I am looking for a crystal among 13 crystals that contain aluminium whose elastic constant C11 is 154 GPa, within 9 GPa. Each candidate is calculated in turn with MACE-MPA-0 in MACE 0.3.16.

For each candidate, the table below lists the formation energy from earlier calculations.

| candidate | structure | formation energy (eV/atom) |
|---|---|---|
| Y2ScAlO6 | P4/mmm | -3.235 |
| AlGa3SbAs3 | P3m1 | -0.289 |
| ScAlAsN | P3m1 | -1.036 |
| Al3SbAsP | P3m1 | -0.367 |
| Sc3Al2N5 | I4/mmm | -1.581 |
| LaSc2AlO6 | R32 | -3.331 |
| AlGaIn2SbAs3 | R3m | -0.242 |
| AlGaIn2O4 | P-3m1 | -1.855 |
| AlNiCuAg | P4mm | -0.189 |
| AlGa6As3P4 | R3m | -0.420 |
| Y3AlO | Pm-3m | -1.427 |
| Al5P4N | R3m | -0.622 |
| MgAl2N2 | R-3m | -0.957 |

For crystals that contain aluminium, those whose formation energy is higher have mostly had an elastic constant C11 that is lower, according to earlier results. That guides which candidate comes next.

First candidate: AlGaIn2O4, with an elastic constant C11 of 243 GPa. Above target. The next choice is MgAl2N2, with a higher formation energy of -0.957 eV/atom, giving 306 GPa. MgAl2N2 does not follow the rule of thumb: its result moved away from the target. So formation energy is not the whole story. The search goes on. Since the value is too high, a higher formation energy is needed. AlNiCuAg has -0.189 eV/atom and gives 141 GPa. A linear estimate from the last two results gives a formation energy of about -0.250 eV/atom. The closest remaining candidate is AlGaIn2SbAs3 (-0.242 eV/atom). Its result is 86 GPa. The result for AlGaIn2SbAs3 moved away from the target, against the rule of thumb, so formation energy is not all that matters. The search continues. Since the value is too low, a lower formation energy is needed. Al5P4N has -0.622 eV/atom and gives 152 GPa. That matches the target of 154 GPa, and the search stops after five runs.